This section searches 13 crystals of space group Cc for a band gap of 0.812 eV, within 0.100 eV. Calculations are done individually with VASP, using PBE. The following table lists the candidates with their mean atomic masses, which are known beforehand.

| candidate | mean atomic mass (u) |
|---|---|
| GaIn2P3 | 65.38 |
| Ca2YNbO6 | 35.80 |
| Mg2GeSnO6 | 33.59 |
| GaIn2As3 | 87.35 |
| InHgAsS3 | 81.09 |
| ZrHf3N2 | 109.12 |
| AlGaSe3 | 66.72 |
| Ga2PbO4 | 58.66 |
| Ge2SnN4 | 45.71 |
| TiSi2N4 | 22.87 |
| GaIn2N3 | 56.90 |
| SiGeSnO6 | 35.05 |
| GaIn2Sb3 | 110.77 |

Earlier results show that band gaps of crystals of space group Cc mostly fall as their mean atomic masses rise. The choice of candidates follows this.

For Ga2PbO4, the first candidate, the calculated band gap is 3.446 eV.

Too high. Moving to a higher mean atomic mass, the next run is GaIn2Sb3 (mean atomic mass 110.77 u), with a result of 0.000 eV.

Below target. Next is GaIn2As3, with a lower mean atomic mass (87.35 u). Result: 0.000 eV.

Since the value is below the target, AlGaSe3 is chosen next for its lower mean atomic mass of 66.72 u. It yields 1.274 eV.

A straight line through the last two results puts the target at a mean atomic mass of about 74.20 u. Of the remaining candidates, InHgAsS3 comes nearest (81.09 u), and it gives 0.873 eV.

This is the required crystal. The search is complete after five runs.